## The effective electron mass of crystals that contain oxygen and a search for a target value

Using Quantum ESPRESSO with PBE+D3, the effective electron mass is calculated for one candidate at a time, to find which of 12 crystals that contain oxygen has a value of 0.520 mₑ, within 0.010 mₑ. A separate method, PBE, was used to relax the crystal structures before these calculations were made. The table below lists the minimum direct gap of each candidate, taken from earlier calculations.

```
candidate   structure  minimum direct gap (eV)
Ge2N2O         Cmc2_1                      2.6
ZnAgP2HO7         P-1                      2.7
SiO2           C222_1                      5.6
KNa7B4O10          P1                      3.7
SnCO4             I-4                      3.3
InGaZnO4          R3m                      1.1
KBiO2            R-3m                      1.7
AlInO3            R3c                      2.3
SiGeO4           P2_1                      4.0
Na7AgB4O10         P1                      2.7
Si2CO6             C2                      6.3
CsSbH2O4         P2_1                      2.9
```

Earlier results for crystals that contain oxygen show that those with a larger minimum direct gap mostly also have a larger effective electron mass. This was used to guide the choice of candidates. The search starts with AlInO3, which gives 0.276 mₑ. Since the result is below the target, a crystal with a larger minimum direct gap is chosen next. This is SiGeO4, whose minimum direct gap is 4.0 eV, and it gives 0.591 mₑ. A straight line through the two latest results points to a minimum direct gap near 3.6 eV. The remaining candidate closest to this is KNa7B4O10 (3.7 eV). The calculation yields 0.524 mₑ. The result is within the tolerance, which means this crystal is the answer, found after three runs.